## A target effective electron mass among crystals that contain phosphorus

I searched 16 crystals that contain phosphorus for an effective electron mass of 0.546 mₑ, allowing 0.020 mₑ either way, calculating one candidate at a time with r2SCAN in VASP 6.6.1. The table below lists the band gap of each candidate, taken from earlier calculations.

| candidate | band gap (eV) |
|---|---|
| In3As2P (Pmm2) | 0.350 |
| Zr7P4O8 (P-1) | 0.842 |
| In4GeP2Te (I-42m) | 0.299 |
| Si3P4 (P-43m) | 0.625 |
| Ba3AsPO8 (R3m) | 5.199 |
| MgBe3Ge4P8 (C2) | 1.272 |
| In2B3P2N3 (Cm) | 0.913 |
| CsP2H5O8 (P-1) | 6.365 |
| CsK2P (Heusler) | 1.764 |
| Al2Ga2SbAs2P (Aem2) | 1.024 |
| Al4As2PN (Cm) | 0.398 |
| In3AsP2 (I-4m2) | 0.687 |
| AlIn3SbAsP2 (Ima2) | 0.525 |
| GaIn5P6 (P3m1) | 0.834 |
| Cd2Sn2AsP3 (C2) | 0.559 |
| Ga5As4P (R3m) | 1.132 |

For crystals that contain phosphorus, the earlier data suggest a pattern: the band gap and the effective electron mass mostly rise together. So when I needed a larger effective electron mass, I looked at candidates with a larger band gap.

First I calculated In3As2P and got 0.027 mₑ.

To bring the value up, I turned to a crystal with a larger band gap. That was Ba3AsPO8, at 5.199 eV, which gave 0.534 mₑ.

With this result within the tolerance, the search is over after two runs, and this is the crystal I was after.